Finding the biaxial strain in the (010) plane at which TiTa (Cmmm) reaches a target strain normal to the plane

At what biaxial strain in the (010) plane is the strain normal to the plane of TiTa (Cmmm) 0.590 %, to within 0.100 %? We find out with PBEsol calculations in the unnamed plane-wave code. Runs are possible only at -1, -0.5, +0.5 and +1 %.

We start at -1 % and get 1.241 %.

With the value too high, the search turns to +0.5 %, because a crystal that is stretched in a plane usually gets thinner across it. The run gives -0.582 %.

A straight line through the last two results puts the target at roughly -0.46 %. At -0.5 %, the nearest setting available, the value is 0.622 %.

That is within the tolerance. The search ends after three runs.